Calculations with PBEsol in VASP 6.6.1 are used to find at which strain along [001] under uniaxial stress the uniaxial stress of AlGaB2N4 (Amm2) comes to -5.6 GPa, within 0.8 GPa. The choice of setting is limited to -2, -1, +1 and +2 %.

We start at -1 %. The result is -4.0 GPa. The value so far is too high. Since more stretching needs more tensile stress, the next setting is -2 %. It gives -7.9 GPa. The target of -5.6 GPa lies between the results for -2 % and -1 %, which are neighbouring settings. Neither result is within the tolerance. The closest is -1 %, with -4.0 GPa. A straight line between the two results reaches the target at about -1.4 %.